### Comparing films that contain oxygen against a target electron affinity

This brief searches 13 films that contain oxygen for one whose electron affinity is 5.97 eV, to within 0.20 eV. Each candidate is calculated in turn with LDA, using CP2K. The table lists the band gap of each candidate, taken from earlier calculations.

| candidate | crystal structure | film | band gap (eV) |
|---|---|---|---|
| YPO4(110) | I4_1/amd | 9.7 Å | 4.77 |
| Y2O3(11-20) | P-3m1 | 5.5 Å | 2.19 |
| Ti3SeO5(001) | – | 14 Å, Se at the surface | 1.37 |
| AlGaO3(001) | C2/m | 11.1 Å | 1.93 |
| La2O3(0001) | P-3m1 | 18.1 Å | 3.84 |
| KLaTi2O6(100) | I-42m | 8.2 Å | 2.34 |
| TiSiO4(100) | Cmmm | 12.5 Å | 1.10 |
| ZrO2(110) | I4_1/amd | 4.2 Å | 2.70 |
| SiGeN2O(100) | P2_1 | 19.1 Å | 3.33 |
| Ti2SeO3(101) | – | 10 Å, Se at the surface | 0.85 |
| ScZnAlO4(11-20) | R3m | 4.9 Å | 2.49 |
| V2O5(010) | Pmmn | 17.4 Å | 0.46 |
| HgSO4(100) | Pmn2_1 | 13.1 Å | 1.47 |

Earlier results indicate that, for films that contain oxygen, the electron affinity is mostly smaller where the band gap is larger. The choice of candidates follows this pattern. The first candidate is Ti2SeO3(101), and its electron affinity comes out as 5.64 eV. Since the value is too low, we turn to V2O5(010), with a smaller band gap of 0.46 eV. The result is 6.06 eV. With this result, the search has found its crystal after two runs.